**Searching point defects in crystals that contain selenium for a given change in volume per atom**

This page records a search among 11 point defects in crystals that contain selenium for a change in volume per atom of 0.986 % (tolerance 0.100 %). Each candidate was calculated individually with r2SCAN+D3(BJ) as implemented in VASP.

The following table lists the distance to the site's neighbours of each candidate, taken from earlier calculations.

| candidate | crystal structure | defect | mean distance to neighbours (Å) |
|---|---|---|---|
| HgSe | P3_221 | Ge-doped, cell of 24 atoms | 2.5382 |
| Zr2Pt3Se7S3 | P3m1 | 4.76% As | 2.4756 |
| Sn2Se3S | P2/m | Br-doped, cell of 24 atoms | 2.9006 |
| InSe | R3m | Cd-doped, cell of 28 atoms | 2.6863 |
| Sn4Se5S3 | Pm | As-doped, cell of 24 atoms | 2.7058 |
| ZrSn2SeS5 | P3m1 | P-doped, cell of 36 atoms | 2.6183 |
| Ga2TeSe | P6_3mc | As-doped, cell of 32 atoms | 2.4407 |
| TaWSeS3 | P3m1 | Te-doped, cell of 36 atoms | 2.7119 |
| HfTiSe4 | P-3m1 | 6.25% Cl | 2.6321 |
| ZrSe2 | CdI2 type | V-doped, cell of 27 atoms | 2.5751 |
| Sb4Se3S3 | Pm | 8.33% As | 2.7035 |

Within point defects in crystals that contain selenium, the distance to the site's neighbours and the change in volume per atom have mostly risen together in earlier results, those with a larger distance to the site's neighbours having a larger change in volume per atom. The next candidate is chosen accordingly.

The search begins with Sb4Se3S3 with 8.33% As, which gives -0.499 %. The next candidate is Br-doped Sn2Se3S, selected for its larger distance to the site's neighbours of 2.9006 Å, since the previous value was too low. Its result is 1.805 %. As the result exceeds the target, the search moves to a smaller distance to the site's neighbours. The next candidate, Te-doped TaWSeS3 (2.7119 Å), yields 0.949 %. Since the value is within the tolerance, this crystal is identified as the one sought, and no further candidates need to be examined.